For AlSb (zinc blende), the task is to tune the biaxial strain in the (111) plane until the strain normal to the plane is -0.510 %, within 0.100 %. Each setting is calculated with PBEsol in VASP. Only the settings -2, -1, +1 and +2 % are available for runs.

A first run at -1 % yields 0.580 %. Our current value was too high. Physics helps here: a crystal that is stretched in a plane usually gets thinner across it. That fixes the side of the next setting, +2 %, and the run there gave -1.101 %. A straight line through the last two runs reaches the target at about +0.9 %. The nearest setting available is +1 %, and it gives -0.560 %. This result is inside the tolerance, so the search is complete.